The question was which pressure gave CuSbI2Cl2 (P3m1) a lattice parameter a of 4.15 Å, within 0.01 Å. It was answered with calculations using PBE+D3(BJ) in GPAW. The workflow allowed runs at 0, 1, 2 and 3 GPa and at no other settings.

At 2 GPa, the first run gave 4.05 Å. Because pressure usually shortens the lattice parameters, a result that was too low indicated which side to search next. The workflow ran 1 GPa and obtained 4.10 Å. The last two runs, joined by a straight line, pointed to about 0.0 GPa. At 0 GPa, the closest available setting, the result was 4.15 Å. This value was accepted as within the tolerance, which ended the search.